Problem: at which share of Ca replaced by Sr does the maximum zone-centre vibration frequency of Ca (fcc) reach 141 cm⁻¹, within 3 cm⁻¹? Calculations with PBEsol in VASP 6.6.1 answer this. Only the following settings are available: 0, 25, 50, 75 and 100 %.

A first calculation at 0 % yields 172 cm⁻¹. At the outermost setting the value was already too high. The remaining settings therefore all lie on one side, and 25 % comes next, giving 154 cm⁻¹.

Next comes 50 %, the available setting nearest to 43 %, where a straight line through the last two runs reaches the target. It gives 142 cm⁻¹. Since this lies within the tolerance of the target value, no further runs are needed.